Calculations with r2SCAN in GPAW 26.7.0 are made for one candidate at a time to find which of 12 crystals of space group Fm-3m that contain oxygen has a lattice parameter a of 8.11 Å to within 0.02 Å. The mean atomic mass is already known for all candidates and is listed as follows.

```
candidate  mean atomic mass (u)
ScTaSn2O6                  55.9
Ba2TiRuO6                  52.0
La2TiCoO6                  48.1
TaSn2BiO6                  72.3
Ba2SnPbO6                  69.7
Ba2NbInO6                  57.8
Ca2SnPbO6                  50.2
Ba2HfNbO6                  64.2
SrV2O6                     31.7
Ba2TiTaO6                  59.9
CsLaTa2O6                  73.0
Sr2SnPbO6                  59.7
```

Among crystals of space group Fm-3m that contain oxygen, a higher mean atomic mass has mostly gone with a larger lattice parameter a in earlier results, and the search uses this to choose the next candidate.

1. Run 1: CsLaTa2O6, 8.16 Å.
2. Above target. The next candidate, Ba2SnPbO6, has a lower mean atomic mass of 69.7 u and returns 8.42 Å.
3. Against the rule of thumb, the result for Ba2SnPbO6 increased the distance to the target. Mean atomic mass does not account for everything, so further candidates are calculated. Since the result is above target, ScTaSn2O6 is chosen for its lower mean atomic mass of 55.9 u. It gives 8.10 Å.

The value agrees with 8.11 Å within tolerance, which identifies this crystal as the one being searched for.